Screening crystals that contain silicon for a given elastic constant C13

Which of 11 crystals that contain silicon has an elastic constant C13 of 125.77 GPa, within 3.00 GPa? I calculate the elastic constant C13 one candidate at a time with PET-OMat-S in UPET. I start from the formation energies of the candidates, which earlier calculations provide:

```
candidate,formation energy (eV/atom)
ZrCo2Si2 (I4/mmm),-0.80
ZnSiS3 (R3c),-0.38
Si5SnPbC5 (P3),0.36
Si5PbC6 (P31m),0.08
TaSi2 (P6_422),-0.47
Hf5TaSi2C4 (P-3m1),-0.86
Si14SnPb (P-42m),0.13
CdFe2Co4Si (R-3m),-0.09
Ti2Si3C5 (R3m),-0.16
FeCoSi (P-3m1),-0.42
Co3RuSi8 (R-3m),-0.40
```

Earlier results for crystals that contain silicon show that those with a higher formation energy mostly have a lower elastic constant C13. I use this to guide the choice.

My first run is for Si14SnPb. The elastic constant C13 is 52.72 GPa. That is too low, so I turn to a crystal with a lower formation energy: ZrCo2Si2, at −0.80 eV/atom. It gives 111.61 GPa. Too low. I pick Hf5TaSi2C4, with a lower formation energy of −0.86 eV/atom, and get 123.34 GPa. This crystal meets the target, which ends the search after three runs.